**Finding a target density of states near the Fermi level among crystals of space group P-62m**

Which of 11 crystals of space group P-62m has a density of states near the Fermi level of 0.757 states/eV per atom, within 0.040 states/eV per atom? The density of states near the Fermi level is calculated with LDA in FLEUR MaX-R8.1, one candidate at a time. All structures were first relaxed with PBEsol. The calculations here used those structures. The mean atomic mass of each candidate is already known. The table lists it.

| candidate | mean atomic mass (u) |
|---|---|
| Nb3Co3SiGe2 | 70 |
| CoMoGe | 76 |
| Fe6Ge2B | 55 |
| Zr3Al3PdRh2 | 74 |
| Sc6FeTe2 | 65 |
| TaN | 97 |
| LaPtSn | 151 |
| GdAgGe | 113 |
| Zr3Al3PdIr2 | 94 |
| TaMo2N3 | 69 |
| TiCoGe | 60 |

Earlier work on crystals of space group P-62m shows a trend. A higher mean atomic mass mostly comes with a lower density of states near the Fermi level. The next candidate is chosen with this in mind.

We start with GdAgGe. The calculated density of states near the Fermi level is 0.180 states/eV per atom. Too low. The next candidate should have a lower mean atomic mass. Zr3Al3PdRh2, at 74 u, gives 0.514 states/eV per atom. Since the result is too low, Fe6Ge2B comes next. Its mean atomic mass of 55 u is lower. The calculation gives 0.743 states/eV per atom. This meets the target of 0.757 states/eV per atom, so the search ends here.